### Search over share of Cr replaced by V for a target lattice parameter a in Cr3Ge (Pm-3n)

At which share of Cr replaced by V does the lattice parameter a of Cr3Ge (Pm-3n) come to 4.542 Å, within 0.001 Å? We answer this with calculations using r2SCAN+rVV10 in the unnamed plane-wave code. Runs are possible only at 0, 4.17, 8.33 and 16.67 %, and the search therefore stays within this set.

Starting at 8.33 %, we find 4.548 Å.

We are above the target and do not yet know the direction, so we probe 4.17 %. The result is 4.542 Å.

The result meets the target of 4.542 Å within the tolerance, so the search stops here.